### Identifying a crystal with a chosen minimum optical phonon frequency among crystals of space group R3m

Using r2SCAN in the unnamed code, we calculate the minimum optical phonon frequency of 11 crystals of space group R3m in sequence until one reaches 86.9 cm⁻¹ within 4.0 cm⁻¹.

Below, each candidate is given with its mean nearest-neighbour distance from prior calculations.

<table>
<tr><th>candidate</th><th>mean nearest-neighbour distance (Å)</th></tr>
<tr><td>LiYTe2</td><td>2.86</td></tr>
<tr><td>TaGeC2</td><td>2.03</td></tr>
<tr><td>Al4P3N</td><td>2.19</td></tr>
<tr><td>InBSbAs</td><td>2.29</td></tr>
<tr><td>Zn2CdHgS4</td><td>2.40</td></tr>
<tr><td>YSc2InN4</td><td>2.30</td></tr>
<tr><td>YSc2AlN4</td><td>2.23</td></tr>
<tr><td>AlGaCO</td><td>1.92</td></tr>
<tr><td>YSc2GaN4</td><td>2.25</td></tr>
<tr><td>Al7Sb6As</td><td>2.63</td></tr>
<tr><td>In7Sb3As4</td><td>2.69</td></tr>
</table>

Among crystals of space group R3m, previous calculations indicate that those with a larger mean nearest-neighbour distance tend to have a lower minimum optical phonon frequency. The search uses this trend.

Starting with TaGeC2, we obtain a minimum optical phonon frequency of 101.9 cm⁻¹. Too high: the next candidate needs a larger mean nearest-neighbour distance. Al4P3N, at 2.19 Å, yields 89.2 cm⁻¹. This crystal meets the target of 86.9 cm⁻¹ within the tolerance, so the search stops here.